The mean nearest-neighbour distance of ZnTe (zinc blende) should come to 2.762 Å, within 0.004 Å. I search over the share of Zn replaced by Cd, with SevenNet-0 in SevenNet. Only 0, 25, 50 and 75 % can be computed, so I stay with those.

Starting point 50 %. Result: 2.737 Å.

The result is too low. With only one point I do not know which way to move, so I run 75 %: 2.765 Å.

This result is within the tolerance, so no further runs are needed.